This section searches for the strain along [001] under uniaxial stress that gives ZrTiSi3Ge (C2) a volume per atom of 15.89 Å³, with a tolerance of 0.01 Å³. All runs use PET-MAD-S 1.6, as implemented in UPET. Calculations are available only at 0, +1.2, +2.4 and +3.6 %.

A first calculation at 0 % gives 15.80 Å³. The value so far is too low. Since stretching a crystal usually gives it more volume, the next setting is +1.2 %, which gives 15.89 Å³. This meets the target of 15.89 Å³ within the tolerance, and no further runs are needed.